To identify which of 8 films that contain aluminium has a band gap of 2.61 eV within 0.10 eV, we calculate the candidates one at a time with PBE in Quantum ESPRESSO. The following table gives the mean nearest-neighbour distance of each candidate as obtained in earlier calculations.

| candidate | crystal structure | film | mean nearest-neighbour distance (Å) |
|---|---|---|---|
| Sc3AlN4(11-20) | R-3m | 6.3 Å | 2.01 |
| MnAl2Cu(110) | P4/mmm | 6.0 Å | 2.58 |
| YAlO3(11-20) | R-3c | 8.0 Å | 1.95 |
| Al2Ru(100) | I4/mmm | 4.7 Å | 2.58 |
| Nb4AlTe8(001) | F-43m | 11.2 Å | 2.70 |
| AlN(10-10) | wurtzite | 10.9 Å | 1.85 |
| TaAl2Ni(100) | I-4m2 | 7.6 Å | 2.54 |
| YAl3N4(100) | C2/m | 19.8 Å | 2.00 |

For films that contain aluminium, earlier results link a larger mean nearest-neighbour distance to a smaller band gap in most cases, which directs the search. The first candidate, Al2Ru(100), gives 0.00 eV. Since the result is too low, the next candidate has a smaller mean nearest-neighbour distance. For YAl3N4(100) (2.00 Å), we obtain 1.17 eV. This is too low, so we turn to a crystal with a smaller mean nearest-neighbour distance: AlN(10-10), with 1.85 Å, gives 2.62 eV. With this result, the search finds the crystal that matches the target of 2.61 eV.